The question for Si2N2O (Cmc2_1) is at which biaxial strain in the (001) plane its minimum direct gap reaches 7.171 eV, within 0.010 eV. We answer it with PBE0@PBE calculations in GPAW 26.7.0. The crystal structures had been relaxed beforehand with PBE. For this study, runs are limited to -0.5, 0, +0.5 and +1 %, with nothing in between.

Starting point: +1 %, which gives 7.002 eV. The starting run used an end-of-range setting, and the result undershot. Only one side is left to try, so +0.5 % comes next, with a result of 7.072 eV. A straight line through the last two runs reaches the target at about -0.21 %. The nearest available setting is 0 %, which gives 7.143 eV. We are heading the right way, just not far enough yet. At -0.5 % the result is 7.215 eV. No setting hits the target. The target of 7.171 eV falls between the results for -0.5 % and 0 %, but neither lands within the tolerance. The closest is 0 %, at 7.143 eV. A straight line between the two puts the target at roughly -0.19 %.

The runs described above are gathered in the following table, listed in the order they were run.

| strain (%) | minimum direct gap (eV) |
|---|---|
| 1 | 7.002 |
| 0.5 | 7.072 |
| 0 | 7.143 |
| -0.5 | 7.215 |